## Finding the pressure that gives In2CdSe4 (I-42m) a wanted lattice parameter a

We want the lattice parameter a of In2CdSe4 (I-42m) to come to 5.752 Å, within 0.010 Å, by changing the pressure. Calculations with RPBE in GPAW 26.7.0 show when it does. Keep in mind that runs can be done at 0, 1.5, 3 and 4.5 GPa and nowhere in between.

We start at 0 GPa and get 5.974 Å. The current value is too high. Since pressure usually shortens the lattice parameters, we choose 3 GPa, and the result is 5.810 Å. A linear estimate from the last two runs points to about 4.1 GPa, so we run at 4.5 GPa, the closest setting, and get 5.754 Å. The result is within the tolerance, so no more runs are needed. The search took three runs.